Goal: find the pressure at which Ti8CN3 (P2/m) has a density of 4.98 g/cm³, give or take 0.01 g/cm³. Method: PBEsol in SIESTA. The runs are limited to the following settings: 0, 3, 6, 9 and 12 GPa.

Starting point 0 GPa, result 4.91 g/cm³. Pressure raises the density. Given that the value is too low, 3 GPa is the sensible next setting, and it gives 4.98 g/cm³. That is within the tolerance, so the search stops here.